Which of 8 crystals of three elements has a longitudinal speed of sound of 7.90 km/s, within 0.20 km/s? This is answered by calculating the longitudinal speed of sound of one candidate at a time, with MACE-MPA-0 in MACE.

The search uses the mean atomic mass of each candidate, already known and given in this table.

```
candidate                  mean atomic mass (u)
BaGeO3 (R-3m)                              51.6
InBSb2 (P3m1)                              92.3
Hf3MoC4 (Pm-3m)                            84.9
NiCu2Pt (C2/m)                             95.2
VCrO3 (R32)                                30.2
CsReS4 (I4_1/amd)                          74.6
Sc3SN2 (Immm)                              32.5
SrGeO3 (cubic perovskite)                  41.6
```

Within crystals of three elements, previous results show an opposite trend between the two properties: as the mean atomic mass increases, the longitudinal speed of sound mostly decreases. The next candidate is chosen with this in mind. The first candidate is BaGeO3, and its longitudinal speed of sound comes out as 5.42 km/s. The last result is too low, so a crystal with a lower mean atomic mass is next: VCrO3, whose mean atomic mass is 30.2 u. It gives 8.03 km/s. The search stops here, since this crystal is the one that was looked for.